Below, the biaxial strain in the (001) plane is varied for Zr4HfNbN6 (Cm) until its in-plane stress lies within 1.000 GPa of 6.306 GPa. The calculations were done in UPET 0.3.1 with PET-MAD-S 1.6. Calculations are available only at the following settings: -3, -1.5, +1.5 and +3 %.

At −1.5 %, the first run gives −7.662 GPa. Given that the value is too low and that more stretching needs more tensile stress, the appropriate next setting is +3 %. It yields 12.486 GPa.

The last two runs, joined by a straight line, point to about +1.6 %. The nearest available setting is +1.5 %. It gives 6.587 GPa. This is within the tolerance, so the search stops here.